The question here is which of 10 crystals that contain cobalt has a mean nearest-neighbour distance of 2.623 Å, within 0.005 Å. The mean nearest-neighbour distance is calculated with EAM in LAMMPS, for one candidate at a time.

For guidance we have the mean atomic mass of each candidate, which is known in advance and given in the following table.

```
candidate,structure,mean atomic mass (u)
CoNiCu3Pt,P3m1,83.9
Fe2CoPt,Pmmm,91.4
FeCo3Pd2,P3m1,74.2
FeCo2Pt,Pmmm,92.2
TaCo2W2,I4/mmm,133.3
CoNiCu2,Pmm2,61.2
Co2NiAg,P3m1,71.1
CoNi2Cu,R3m,60.0
Fe6CoNi,P4/mmm,56.6
FeCoNi,Amm2,57.8
```

In earlier results for crystals that contain cobalt, the mean atomic mass and the mean nearest-neighbour distance have mostly risen together, so that a higher mean atomic mass points to a larger mean nearest-neighbour distance. This serves as a guide for the search. Taking Fe6CoNi as the first candidate, we obtain a mean nearest-neighbour distance of 2.469 Å. Being too low, this points towards a higher mean atomic mass. The candidate TaCo2W2, with a mean atomic mass of 133.3 u, gives 2.635 Å. To bring the result down, a crystal with a lower mean atomic mass is chosen, namely FeCo2Pt at 92.2 u, and it yields 2.495 Å. Taken together, the results so far and the rule that guided the search place the wanted crystal at a mean atomic mass between 92.2 u and 133.3 u. None of the candidates not yet computed falls within that interval, so the search ends here without a match. The closest result was that of TaCo2W2, at 2.635 Å.